Searching among crystals of space group R3m for a target density

Which of 12 crystals of space group R3m has a density of 3.989 g/cm³, within 0.100 g/cm³? The density is calculated for one candidate at a time with PBE+D3(BJ) in Quantum ESPRESSO.

The table below lists the known mean atomic mass of every candidate.

```json
[
  {"candidate": "AlBSbP", "mean atomic mass (u)": 47.63},
  {"candidate": "BiAsTeSe2", "mean atomic mass (u)": 113.89},
  {"candidate": "SnPbAs2", "mean atomic mass (u)": 118.94},
  {"candidate": "SbAsTe2Se", "mean atomic mass (u)": 106.17},
  {"candidate": "Cd2AsCl", "mean atomic mass (u)": 83.80},
  {"candidate": "Cd2PCl", "mean atomic mass (u)": 72.81},
  {"candidate": "ZnSiN2", "mean atomic mass (u)": 30.37},
  {"candidate": "Al2B2PN3", "mean atomic mass (u)": 18.57},
  {"candidate": "LiAsNF", "mean atomic mass (u)": 28.72},
  {"candidate": "BeGeS3", "mean atomic mass (u)": 35.56},
  {"candidate": "Cd2SbCl", "mean atomic mass (u)": 95.51},
  {"candidate": "Al2SbAs", "mean atomic mass (u)": 62.66}
]
```

For crystals of space group R3m, earlier results indicate that the density is mostly higher when the mean atomic mass is higher. The search makes use of this.

For ZnSiN2, the first candidate, the density comes out as 4.809 g/cm³. This is too high, so a crystal with a lower mean atomic mass comes next: Al2B2PN3, whose mean atomic mass is 18.57 u. It gives 3.200 g/cm³. From the last two results, a linear estimate suggests a mean atomic mass of about 24.36 u. We therefore calculate LiAsNF, whose mean atomic mass of 28.72 u is the closest left, and obtain 3.894 g/cm³. This value agrees with the target of 3.989 g/cm³ within the tolerance, so this crystal is the one looked for.